This section searches 10 crystals that contain lead for a density of states near the Fermi level of 0.572 states/eV per atom, within 0.020 states/eV per atom. Each candidate is calculated in turn with r2SCAN in the unnamed plane-wave code. For every candidate, the mean atomic mass is already known. It is given in the table below.

| candidate | structure | mean atomic mass (u) |
|---|---|---|
| YPb3 | Cu3Au type | 178 |
| NbPb2SbO6 | Pmm2 | 73 |
| Si2Ge2PbC | P3m1 | 70 |
| Hg2SnPbS4 | Cmmm | 107 |
| Mg2SiPb | P6_3/mmc | 71 |
| Co2Sn3Pb | Fmm2 | 114 |
| Al2SnPbO6 | P4/mmm | 48 |
| GeSnPb2 | P-6m2 | 151 |
| CuPbTe2 | P4/mmm | 131 |
| GePb | zinc blende | 140 |

Within crystals that contain lead, the density of states near the Fermi level is mostly higher where the mean atomic mass is higher. This rule from earlier results directs the search. The first run is for Co2Sn3Pb. It gives 0.499 states/eV per atom. This is below the target. The next crystal is GePb, whose mean atomic mass of 140 u is higher. It gives 0.142 states/eV per atom. The result for GePb moved away from the target, against the rule of thumb. So the mean atomic mass is not all that counts. The search goes on. Since the result is below the target, I picked YPb3, whose mean atomic mass is higher, at 178 u. It came out at 0.558 states/eV per atom. The result matches the target of 0.572 states/eV per atom within the tolerance. The search ends with this crystal.